### Screening crystals that contain tantalum by density

The question is which of 11 crystals that contain tantalum comes within 0.1 g/cm³ of a density of 8.3 g/cm³. Calculations with PBE+D3(BJ) in VASP check one candidate at a time. The mean atomic mass of every candidate is already known:

| candidate | mean atomic mass (u) |
|---|---|
| TaS2 (P6_3mc) | 81.69 |
| HfTaSe4 (C2/m) | 112.55 |
| TaNbO4 (P-3m1) | 56.31 |
| TiTaW2Se8 (Pmm2) | 102.36 |
| ZrHfTa2S8 (P2/m) | 74.01 |
| Ta2PBrN2 (Pc) | 83.47 |
| TaSbBr (P3m1) | 127.54 |
| TaWSeS3 (Pm) | 89.99 |
| Ta2W2Se7S (Pm) | 109.54 |
| TaNbS4 (Cm) | 67.02 |
| ZrTaTe4 (P2/m) | 130.43 |

The choice follows a trend seen in earlier results for crystals that contain tantalum. Those with a higher mean atomic mass mostly have a higher density. The first candidate is TaWSeS3, with a density of 8.0 g/cm³. Since the value is too low, we choose Ta2W2Se7S, whose mean atomic mass is higher at 109.54 u. Its result is 9.0 g/cm³. A linear estimate points to a mean atomic mass of roughly 95.86 u. The closest remaining candidate is TiTaW2Se8, with 102.36 u. It yields 8.3 g/cm³. The value falls within the tolerance, which makes this the crystal the search looks for.